This section locates, by PBEsol calculations in VASP 6.6.1, the biaxial strain in the (100) plane for which the density of NbCoRuMo (Pmmm) equals 10.34 g/cm³ within 0.01 g/cm³. Calculations are available only at -1, -0.5, 0, +0.5 and +1 %.

We begin at 0 %, which gives 10.38 g/cm³.

The value so far is too high. Since stretching a crystal usually lowers its density, the next run used +0.5 %, which gave 10.34 g/cm³. This result lies within the tolerance, which ends the search after two runs.